The biaxial strain in the (110) plane required for a chosen density in HfTiCu2Ge2 (I4mm)

We wish to determine the biaxial strain in the (110) plane for which HfTiCu2Ge2 (I4mm) has a density of 8.374 g/cm³, allowing a tolerance of 0.020 g/cm³. Each trial is a calculation with SevenNet-0, carried out in SevenNet 0.13.0. The admissible settings for a run are 0, +1.2, +2.4 and +3.6 %. No other values can be treated.

The calculation at +2.4 %, our starting point, gives 8.519 g/cm³.

We know from physics that stretching a crystal usually lowers its density. With the present value too high, the appropriate next setting is +3.6 %, and the calculation there gives 8.387 g/cm³. The result is within the tolerance, so the target of 8.374 g/cm³ is met and no further runs are needed.